It is asked at which pressure the lattice parameter c of Sn2SeS3 (P3m1) reaches 11.30 Å, within 0.07 Å. The question is answered by calculations with MACE-MPA-0+D3(BJ) in MACE. The settings open to calculation are restricted to 0, 1, 2 and 4 GPa.

The search is begun at 4 GPa, where 11.10 Å is obtained.

The value obtained so far is too low. Since pressure usually shortens the lattice parameters, the next run is made at 2 GPa, which gives 11.44 Å.

Although the results for the neighbouring settings 2 GPa and 4 GPa lie on either side of the target of 11.30 Å, both fall outside the tolerance. The best available result is therefore that for 2 GPa, namely 11.44 Å. If the result is assumed to vary linearly between 2 GPa and 4 GPa, the target corresponds to about 2.8 GPa.